Finding the pressure that gives BaLiLaTeO6 (F-43m) a chosen density

Calculations with r2SCAN, run in VASP, can tell us at which pressure the density of BaLiLaTeO6 (F-43m) comes to 7.0 g/cm³, within a tolerance of 0.1 g/cm³. The calculations can only be carried out at a fixed set of settings, namely 0, 4, 8 and 16 GPa.

The first run, at 4 GPa, gives 6.8 g/cm³.

With the current result too low, physics offers a clear hint: pressure raises the density. Following that hint, the search moves to 16 GPa, which gives 7.3 g/cm³.

Following a straight line through the latest two runs leads to roughly 8.8 GPa. At 8 GPa, the closest setting, the value is 7.0 g/cm³.

The value now falls within the accepted range around the target, so the search is complete after three runs.